Finding the strain along [111] under uniaxial stress that gives SrS (rock salt) a chosen volume per atom

The question here is at which strain along [111] under uniaxial stress the volume per atom of SrS (rock salt) reaches 25.60 Å³, to within 0.02 Å³. We answer it with LDA calculations in ABINIT. Keep in mind that the search is limited to the settings -1.2, 0, +1.2 and +2.4 %, because runs can only be carried out at these.

At 0 %, the starting point, the calculation yields 25.71 Å³.

The result so far is too high. Since stretching a crystal usually gives it more volume, the next setting should lie on the side that corrects this, so we ran −1.2 %, which gave 25.59 Å³.

That is close enough to the target of 25.60 Å³, and no further runs were needed. In total the search took two runs.

To reach 25.60 Å³ exactly, one would need about −1.10 %, as interpolation between the runs shows.